# Biaxial strain in the (001) plane as a control on the band gap of NaTaO3 (cubic perovskite)

This section traces a search for the biaxial strain in the (001) plane at which the band gap of NaTaO3 (cubic perovskite) equals 3.989 eV, within 0.010 eV, based on HSE06@PBE calculations performed in GPAW. Structural relaxation had been carried out beforehand with LDA, and these structures were used without change. It should be kept in mind that the calculations were restricted to 0, +1, +2 and +3 %.

Starting at +3 %, the result is 3.959 eV. With the extreme setting already giving too low a value, the search can only proceed in one direction. The next run therefore uses +1 %, and the value it gives is 4.079 eV.

With the target between the values at +1 % and +3 %, a run at the intermediate setting +2 % follows. It yields 4.021 eV. Between the adjacent settings +2 % and +3 %, the results enclose the target of 3.989 eV, but each lies outside the tolerance, so no setting qualifies. The closest result, 3.959 eV, comes from +3 %. A linear estimate puts the crossing at about +2.5 %.